### Search over share of La replaced by Y for a chosen density in La2Zr2O7 (Fd-3m)

Search over the share of La replaced by Y for La2Zr2O7 (Fd-3m), target density 5.77 g/cm³, tolerance 0.03 g/cm³. Method PBE, program Quantum ESPRESSO. The calculations can be done at 0, 25, 50, 75 and 100 % and at no other settings.

At 100 % the first run gives 5.35 g/cm³. The starting setting was the end of the available range, and its value was too low. The search can move in one direction only. Next: 75 %, giving 5.50 g/cm³. The last two runs, joined by a straight line, put the target near 30 %. At 25 %, the nearest setting, the result is 5.79 g/cm³. That meets the target 5.77 g/cm³ within tolerance. Search stopped after three runs.